**What strain along [1-100] under uniaxial stress brings the volume per atom of PtRhRu2 (P3m1) to a target value**

Which strain along [1-100] under uniaxial stress brings the volume per atom of PtRhRu2 (P3m1) to 14.476 Å³, give or take 0.004 Å³? The calculations below, done with SevenNet-0 in SevenNet, settle it. Runs were only possible at -3.6, -2.4, -1.2 and 0 %, so the answer is limited to those points.

First try: 0 %, which gives 14.532 Å³.

The value so far is too high. Since stretching a crystal usually gives it more volume, the next setting to try is -1.2 %, which gave 14.501 Å³.

A straight line through the last two runs reaches the target at about -2.2 %. The nearest available setting is -2.4 %, which gives 14.475 Å³.

That is within tolerance of the target, so the search stops here.